Among 12 crystals that contain lithium, the search is for a crystal with a volume per atom of 10.4 Å³, allowing 0.7 Å³. Each candidate's volume per atom is computed in turn with WC in Quantum ESPRESSO 7.5. The candidates are listed below together with their mean atomic mass, which is known beforehand.

| candidate | mean atomic mass (u) |
|---|---|
| LiAu (NiAs type) | 102 |
| Li2BrCl (R-3m) | 32 |
| KLiMgTe2 (I-4m2) | 65 |
| LiMgAgSn (F-43m) | 64 |
| Li2VZnO4 (P-6m2) | 24 |
| NaLiO (P4/nmm) | 15 |
| LiSbF6 (Fm-3m) | 30 |
| NaLiB2C2 (P-3m1) | 13 |
| NaLiZn3Te4 (P-43m) | 82 |
| NaLiBi2O6 (R32) | 54 |
| LiZnInS2 (I-4m2) | 50 |
| LiAgSnSb2 (P-4m2) | 95 |

The choice of candidates is guided by a trend seen in earlier results for crystals that contain lithium, in which a higher mean atomic mass is mostly accompanied by a larger volume per atom.

The first calculation, for KLiMgTe2, yields 30.2 Å³. The last result lies above the target, which points to a crystal with a lower mean atomic mass. NaLiB2C2, at 13 u, produces 8.5 Å³. A linear estimate from the last two results gives a mean atomic mass of about 18 u. NaLiO is nearest among those left. Its mean atomic mass is 15 u, and it gives 10.3 Å³. This crystal is therefore the one sought, and the search ends here.